# Looking for the right mean nearest-neighbour distance among crystals of space group Fm-3m

Out of 13 crystals of space group Fm-3m, which one comes to a mean nearest-neighbour distance of 2.013 Å, within 0.030 Å? We check the candidates one after another with SevenNet-0 in SevenNet 0.13.0.

To guide the search, the mean atomic mass of each candidate is listed below:

```
candidate   mean atomic mass (u)
Ba2TaSnO6                  67.03
CaTa2O6                    55.33
BaTi2PbO6                  53.63
Cs2CuAsCl6                 61.70
ZrNbPb2O6                  69.45
AgW3                      164.85
Rb2SnBr6                   85.45
Ba2TiTaO6                  59.95
Cs3CeF6                    65.28
K3PBr6                     62.77
BaCaTi2O6                  36.91
Tl3PBr6                   112.35
KSbF6                      34.36
```

Among crystals of space group Fm-3m, a higher mean atomic mass has mostly gone together with a larger mean nearest-neighbour distance in earlier results. That helps decide which candidate to try.

The first candidate is BaCaTi2O6, with a mean nearest-neighbour distance of 2.147 Å. The result is above the target, so we turn to a crystal with a lower mean atomic mass, namely KSbF6 (34.36 u), which gives 2.010 Å. This crystal fits the target of 2.013 Å, and the search ends here.